The aim of this search is to find the pressure at which the density of Cs2BaPbCl6 (P4/mmm) reaches 3.85 g/cm³, within 0.04 g/cm³. The question is answered with PBE calculations in Quantum ESPRESSO. Runs can be carried out only at 0, 2, 4 and 6 GPa, so the answer has to be found among these settings.

As a starting point, a run at 0 GPa yields 3.34 g/cm³.

So far the value is too low. Since pressure raises the density, the next setting should lie on the side that corrects this, and 4 GPa was chosen. It gave 3.87 g/cm³.

The value now agrees with the target of 3.85 g/cm³ within the tolerance, and the search is complete after two runs.